Which share of S replaced by Te gives CuInS2 (I-42d) the wanted mean nearest-neighbour distance

At which share of S replaced by Te does CuInS2 (I-42d) have a mean nearest-neighbour distance of 2.682 Å, within 0.010 Å? The calculations below, done with optPBE-vdW in VASP, answer this. The available settings for runs are 0, 25, 50, 75 and 100 %, and no others.

The first run, at 75 %, gives 2.507 Å.
Since the result is too low and a single run shows no direction, I ran 50 % next. It gives 2.466 Å.
Since that step went the wrong way, the next setting is 100 %, on the other side, giving 2.687 Å.
The result is within the tolerance. The search is finished after three runs.